Identification of a crystal with a specified mean nearest-neighbour distance among crystals of space group R3

The mean nearest-neighbour distance of 11 crystals of space group R3 is computed candidate by candidate at the LDA level in SIESTA until a value of 2.061 Å within 0.030 Å is obtained. The candidates are listed below together with their known mean atomic masses.

```
candidate    mean atomic mass (u)
ZrHfCd2O6                   59.05
ScGa2InO6                   39.52
Al3GaO6                     24.67
Co6NiPdSi8                  46.46
HfZnGeSnO6                  53.12
GaIn6P7                     69.68
ScAlGa2Se6                  68.52
GaIn6As7                    91.65
ScAl2GaO6                   26.46
Ti2Al9NiPt3                 65.50
GaIn6Sb7                   115.07
```

In previous results for crystals of space group R3, the mean atomic mass and the mean nearest-neighbour distance tend to rise together, so a higher mean atomic mass is taken to indicate a larger mean nearest-neighbour distance when candidates are selected.

1. Calculation of the first candidate, ScAl2GaO6, gives 1.884 Å.
2. A higher mean atomic mass is sought next because the value is too low, and ScGa2InO6, with a mean atomic mass of 39.52 u, gives 1.961 Å.
3. A straight line through the last two results places the target at a mean atomic mass of about 56.48 u. Of the remaining candidates, ZrHfCd2O6 (59.05 u) lies closest and gives 2.068 Å.

This crystal is therefore the one sought, and the search was ended after three runs.